Picking a crystal by band gap among crystals that contain selenium

Among 8 crystals that contain selenium, I looked for one with a band gap of 2.0 eV, give or take 0.1 eV. Each candidate was calculated separately with TASK in VASP. The atomic positions and cells were relaxed with r2SCAN first, and the calculations here were run on those structures. The mean atomic mass is already known for every candidate:

```
candidate,mean atomic mass (u)
Zr4TeSeN4 (C2/m),63
CaInAsSe (R3m),77
Nb6PbSe16 (Amm2),88
ZnSe (wurtzite),72
Cd3HgSe4 (Cm),107
Mg3Zn3Se2S4 (P3m1),46
HgSe (wurtzite),140
Sn2Se3S (C2),84
```

For crystals that contain selenium, earlier results suggest that those with a higher mean atomic mass mostly have a smaller band gap. That helps narrow down which candidate to try.

I started with HgSe, which gives 0.0 eV. Since the result is below the target, I picked a crystal with a lower mean atomic mass, Nb6PbSe16 with 88 u, and got 0.0 eV. Too low means going to a lower mean atomic mass. For Mg3Zn3Se2S4 (mean atomic mass 46 u) the result is 3.4 eV. From the last two results, a linear estimate gives a mean atomic mass of about 63 u. Of the remaining crystals, Zr4TeSeN4 is nearest with 63 u. Its result is 0.4 eV. After four runs, I have to report that the search came up empty. The results and the search rule both point to a mean atomic mass somewhere between 46 u and 63 u, and there's no untried candidate in that interval. Mg3Zn3Se2S4's value of 3.4 eV was the nearest we got.